At what pressure does the lattice parameter c of Na2MgC2O6 (R-3) reach 15.66 Å, within 0.03 Å? Calculations with PET-MAD-S 1.6 in UPET answer this question. The available runs are limited to 0, 2.5, 5 and 7.5 GPa.

Starting at 0 GPa, we obtain 16.17 Å. The value so far is too high. It is known that pressure usually shortens the lattice parameters. The next setting is therefore 2.5 GPa, on the side this points to. It gives 15.90 Å. The last two runs define a straight line. It meets the target at roughly 4.7 GPa, so the next run is at 5 GPa. The value is 15.68 Å. With this result the target is met within the tolerance. In total the search took three runs.

All of these runs are collected in the following table. They appear in the order in which they were carried out.

```
pressure (GPa)  c (Å)
0               16.17
2.5             15.90
5               15.68
```